Finding the pressure that gives MoTe2O9 (P4/mmm) a target mean nearest-neighbour distance

At which pressure does the mean nearest-neighbour distance of MoTe2O9 (P4/mmm) come to 1.909 Å, within 0.002 Å? Calculations with MACE-MPA-0 in MACE 0.3.16 answer this. No values are stored for settings other than 0, 2.5, 5 and 7.5 GPa.

Starting at 0 GPa gives a value of 1.913 Å. It is known that pressure usually brings the atoms closer together. With the current value too high, the next setting is 5 GPa, and it gives 1.894 Å. The runs at 0 GPa and 5 GPa enclose the target. At 2.5 GPa, between them, the result is 1.903 Å. Neither 0 GPa nor 2.5 GPa gives a result within the tolerance, even though these neighbouring settings enclose the target of 1.909 Å. The better of the two is 0 GPa, at 1.913 Å. A linear estimate between them puts the target at about 1.0 GPa.